# Tuning the density of SrRuO3 (Imma) through the biaxial strain in the (001) plane

The aim is to find the biaxial strain in the (001) plane that brings the density of SrRuO3 (Imma) to 6.20 g/cm³ within 0.01 g/cm³. We calculate this with PET-OMat-S in UPET. We compute this quantity only at -0.75, 0, +0.75 and +1.5 %.

The first run, at 0 %, gives 6.32 g/cm³. Because stretching a crystal usually lowers its density and the present value is too high, we choose +1.5 % as the next setting. It gives 6.21 g/cm³. The result meets the tolerance, and no further runs are needed.